# A prescribed density for Ge7Sn (R3m) and the biaxial strain in the (0001) plane required to reach it

The aim is to find the biaxial strain in the (0001) plane that brings the density of Ge7Sn (R3m) to 5.230 g/cm³, within 0.020 g/cm³. This is done by a sequence of calculations with PBEsol in VASP 6.6.1. The settings open to calculation are restricted to -1.5, 0, +1.5 and +3 %.

At 0 %, the first run yields 5.367 g/cm³. Because the current result is too high and stretching a crystal usually lowers its density, the search proceeds to +1.5 %. The value found there is 5.244 g/cm³. This is within the tolerance, and the search ends.